### Worked example: the biaxial strain in the (010) plane at which Ge2SiN4 (P2_1/m) reaches a given minimum direct gap

We wish to know the biaxial strain in the (010) plane at which the minimum direct gap of Ge2SiN4 (P2_1/m) comes to 3.93 eV, give or take 0.04 eV. Calculations with HSE06@PBE, carried out in GPAW, will settle the question. It should be borne in mind that the atomic positions and cell shapes come from a prior relaxation with PBEsol. We are restricted to the settings 0, +1, +2 and +3 %, since runs are possible at these and at no others.

We begin at 0 % and obtain 4.49 eV. The opening run, at an extreme setting, gave too high a value. That leaves settings on a single side. Next is +2 %, with a result of 3.95 eV. We are within the tolerance, so the search is complete.